## Finding the right strain along [0001] under uniaxial stress for a target effective hole mass in BaTiFe2O6 (R3)

My question here is simple: what strain along [0001] under uniaxial stress brings the effective hole mass of BaTiFe2O6 (R3) to 1.80 mₑ, give or take 0.01 mₑ? To find out, I ran SCAN calculations in VASP. Before these calculations, I had relaxed the crystal structures with r2SCAN. I could only run the calculations at -1, 0, +1 and +2 %, so the answer has to come from those settings.

The first calculation, at 0 %, comes out at 1.75 mₑ. The result is too low, and I do not yet know which way to turn. At −1 %, I get 1.80 mₑ. That is close enough to the target of 1.80 mₑ, so the search ends after two runs.